Finding the share of O replaced by S at which HfSnO4 (P-42_1m) reaches a target formation energy

For HfSnO4 (P-42_1m), which share of O replaced by S brings the formation energy to -1.99 eV/atom, within 0.09 eV/atom? We calculate it with PBE, using VASP. The available runs are at 0, 25, 62.5, 75 and 100 % only.

We start at 75 % and get -1.21 eV/atom.

Too high, and with a single point the direction is unclear. A second run at 25 % gives -2.02 eV/atom.

The result matches -1.99 eV/atom within the tolerance, which ends the search after two runs.